## Finding the share of S replaced by Se at which Na3BS3 (C2/c) attains a chosen band gap

At what share of S replaced by Se does Na3BS3 (C2/c) reach a band gap of 2.07 eV, within 0.02 eV? I addressed this with a series of LDA+SOC calculations in GPAW 26.7.0. I took the crystal structures from earlier relaxations performed with r2SCAN. Calculations can be carried out only at the following settings: 0, 33.3, 66.7, 83.3 and 100 %.

I began at 83.3 % and obtained 1.97 eV. With the result below the target and no direction yet known, I tried 100 % next, which gave 1.92 eV.

This step went the wrong way, so the next run used 33.3 %, on the opposite side. It gave 2.22 eV. The last two runs, joined by a straight line, point to about 67 %. At 66.7 %, the closest available setting, I obtained 2.07 eV. With this value inside the tolerance, I stopped the search after four runs in total.